Calculations with PBEsol in VASP are used to find a pressure for LaYO3 (P3m1). At that setting, the static permittivity should equal 18.5 within 0.2. Runs are possible at 0, 2.5, 5, 7.5 and 10 GPa, and at no other setting.

We begin at 0 GPa. The result is 21.9. The value from the first run is too high. That run used the outermost setting, so nothing lies further in that direction. We therefore turn to 5 GPa, and obtain 19.3.

A straight line through the two latest results suggests about 6.5 GPa. Since 7.5 GPa is the nearest setting, we run there. It gives 18.6. That value falls within the tolerance, and the search stops here.

All runs are collected in the following table. They appear in the order of calculation.

| pressure (GPa) | static relative permittivity |
|---|---|
| 0 | 21.9 |
| 5 | 19.3 |
| 7.5 | 18.6 |